Here the task is to find which biaxial strain in the (111) plane gives AlN (zinc blende) a strain normal to the plane of 1.759 %, within 0.200 %, and MEAM calculations in LAMMPS do the work. Keep in mind, though, that runs are possible at -2, -1, +1 and +2 % and nowhere in between.

First we try −1 %. That gives 0.936 %. What we have so far is too low. Physics helps here: a crystal that is stretched in a plane usually gets thinner across it. Following that, the next setting is −2 %, and it gives 1.866 %. That is close enough, and with two runs made the search is finished. Exactly 1.759 % would come at about −1.88 %, interpolating between the runs.